Matching a target substitution energy within a set of point defects in crystals that contain magnesium

The aim of this numerical experiment is to find, among 14 point defects in crystals that contain magnesium, one whose substitution energy is 6.12 eV within 0.20 eV. The substitution energy is calculated with PBEsol in the unnamed plane-wave code, one candidate at a time. Values of the change in volume per atom from earlier calculations are available for all candidates and are listed below.

```
candidate    crystal structure                      defect  change in volume (%)
Ba2MgAs2                Cmc2_1  Cs-doped, cell of 30 atoms                  0.94
MgZn3Te4                  Pmm2  Cd-doped, cell of 32 atoms                  1.30
MgIn7                    Fm-3m  Al-doped, cell of 32 atoms                 -0.17
Mg2VO4                  spinel  Fe-doped, cell of 28 atoms                  0.37
MgMoO4                    C2/m  In-doped, cell of 24 atoms                  3.32
Mg2InAgS4                I-42m  Bi-doped, cell of 40 atoms                  2.26
Mg2Zn4Te3S3                 Cm  In-doped, cell of 36 atoms                  2.32
MgSiO3                    Pnma   S-doped, cell of 40 atoms                  4.39
MgGeP2                   I-42d  Sn-doped, cell of 32 atoms                  2.23
Mg2Zn3Te5                  R3m   P-doped, cell of 40 atoms                 -1.80
Sr2MgB2S6                 C2/m   N-doped, cell of 33 atoms                 -0.90
MgWO4                     P2/c  Ag-doped, cell of 24 atoms                  3.05
MgZnCd2TeS3                 Pm  Tl-doped, cell of 32 atoms                  1.59
MgPbTeSe                   R3m  Bi-doped, cell of 28 atoms                 -0.01
```

The choice of candidate follows a trend seen in earlier results for point defects in crystals that contain magnesium: where the change in volume per atom is larger, the substitution energy is mostly higher as well.

As the first candidate we take Sn-doped MgGeP2. Its substitution energy comes out at 1.75 eV. Since the result lies below the target, we turn to a crystal with a larger change in volume per atom, namely S-doped MgSiO3 at 4.39 %. It gives 6.15 eV. That agrees with the target of 6.12 eV closely enough, so this is the crystal in question, and the search stops.